# Selecting from crystals that contain zirconium by mean nearest-neighbour distance

Among 10 crystals that contain zirconium, we look for one whose mean nearest-neighbour distance equals 2.279 Å to within 0.020 Å. The mean nearest-neighbour distance is calculated with MACE-MPA-0 in MACE 0.3.16, one candidate after another.

For each candidate the mean atomic mass is already known, as the following table shows.

| candidate | mean atomic mass (u) |
|---|---|
| ZrHfCo4Si4 (C2/m) | 61.78 |
| ZrTi3Si2Ge2 (Pm) | 54.53 |
| Zr4HfWN6 (Pm) | 67.61 |
| BaZrS3 (Pnma) | 64.95 |
| Sr3ZrSn2O9 (Pmm2) | 49.03 |
| Zr2Nb3C2N3 (Cm) | 52.72 |
| ZrNb2CN2 (I4/mmm) | 52.84 |
| ZrTaCN (P4/mmm) | 74.55 |
| ZrTe2 (Pa-3) | 115.47 |
| Ba3SrZr2O8 (Amm2) | 57.86 |

For crystals that contain zirconium, earlier results suggest that the mean atomic mass and the mean nearest-neighbour distance tend to rise together: a higher mean atomic mass mostly comes with a larger mean nearest-neighbour distance. This helps us choose among the candidates.

The first candidate is ZrNb2CN2, and the calculation gives a mean nearest-neighbour distance of 2.228 Å. Since the value is too low, the search turns to a higher mean atomic mass, choosing Ba3SrZr2O8 (57.86 u). It gives 2.265 Å. Since this is within the tolerance of the target, this crystal is the one we were looking for.